Searching crystals of the CsCl type for a target bulk modulus

This search covered 11 crystals of the CsCl type and sought a bulk modulus of 53.05 GPa, within 8.00 GPa. Each candidate was calculated individually with PBEsol using VASP.

For each candidate, the mean nearest-neighbour distance had been obtained in earlier calculations. These values are shown below.

| candidate | mean nearest-neighbour distance (Å) |
|---|---|
| LaTl | 3.3938 |
| AuPt | 2.7495 |
| MnCo | 2.4319 |
| TaCu | 2.6698 |
| KBa | 4.3889 |
| MnZn | 2.5472 |
| NiGe | 2.5375 |
| FeSn | 2.6709 |
| BaSr | 4.1493 |
| WMo | 2.7218 |
| ScCu | 2.7833 |

The selection relied on a trend observed earlier for crystals of the CsCl type: where the mean nearest-neighbour distance was larger, the bulk modulus was mostly lower. First, 222.27 GPa was obtained for MnCo. As the result was too high, LaTl followed, with a larger mean nearest-neighbour distance of 3.3938 Å. It gave 54.42 GPa. This crystal was therefore identified as the one sought, and the search ended after two runs.